Tuning the maximum zone-centre phonon frequency without LO shift of Ti2CN (P4/mmm) by pressure

For Ti2CN (P4/mmm), the pressure is sought at which the maximum zone-centre phonon frequency without LO shift equals 506.8 cm⁻¹ to within 2.0 cm⁻¹. The runs use GFN1-xTB in tblite 0.8.0. Calculations can be done at 0, 2, 4, 6 and 8 GPa and at no other setting.

The first value, obtained at 8 GPa, is 537.0 cm⁻¹. A value that is too high at the outermost setting leaves a single direction open. The search therefore continues with 6 GPa and obtains 528.8 cm⁻¹. By a linear estimate from the last two runs, the target lies at about 0.6 GPa. The next run is at 0 GPa, the nearest available setting, and gives 503.2 cm⁻¹. The results at 0 GPa and 6 GPa enclose the target. The next run is therefore at 4 GPa, between them, and yields 520.4 cm⁻¹. The target is bracketed by the runs at 0 GPa and 4 GPa. A run at 2 GPa, in between, gives 511.8 cm⁻¹. The results for the adjacent settings 0 GPa and 2 GPa enclose 506.8 cm⁻¹, yet each lies outside the tolerance. The closest result belongs to 0 GPa and amounts to 503.2 cm⁻¹. Joining the two results by a straight line gives an estimate of about 0.8 GPa for the target.